Finding the share of Sb replaced by Bi that gives K4AgAuSb2 (C2/m) a target band gap

For K4AgAuSb2 (C2/m) we ask which share of Sb replaced by Bi gives a band gap of 1.045 eV within 0.030 eV. The answer comes from a series of revPBE calculations carried out in GPAW 26.7.0. Before these calculations, the structures had been relaxed with PBE, which is not the method used for the values here. We can only run the calculation at the following settings: 0, 25, 50, 75 and 100 %.

We begin with 50 %, which gives 0.991 eV. The result falls short of the target. To see which way to go, we make a second run at 100 %, giving 0.732 eV. We went the wrong way, so the next run is at 0 % instead. It gives 1.186 eV. A straight line through the last two runs reaches the target at about 31 %. The nearest setting available is 25 %, and it gives 1.128 eV. Between 25 % and 50 % there is no further setting to try, and neither of them comes within the tolerance of the target, even though 1.045 eV lies between their results. The closer one is 50 %, giving 0.991 eV. Drawing a straight line between the two results, the target is reached at about 40 %.